We searched for the biaxial strain in the (001) plane at which the band gap of ScNiSb (half-Heusler) equals 0.54 eV to within 0.01 eV. All runs used G0W0@PBE as implemented in VASP 6.6.1. The geometries come from an earlier relaxation with PBEsol. No setting other than 0, +0.75, +1.5 and +2.25 % is accessible to the calculations.

The starting point was 0 %, which gave 0.66 eV. The search began at an extreme setting. That run gave a value above the target. All remaining candidates therefore lie on one side. The next run, at +0.75 %, gives 0.60 eV.

A straight line through the last two runs reaches the target at about +1.50 %. The nearest available setting is +1.5 %, which gave 0.54 eV. This meets the tolerance. In total, the search required three runs.

The following table summarizes every run in the sequence in which it was carried out.

```json
[
  {"strain (%)": 0, "band gap (eV)": 0.66},
  {"strain (%)": 0.75, "band gap (eV)": 0.60},
  {"strain (%)": 1.5, "band gap (eV)": 0.54}
]
```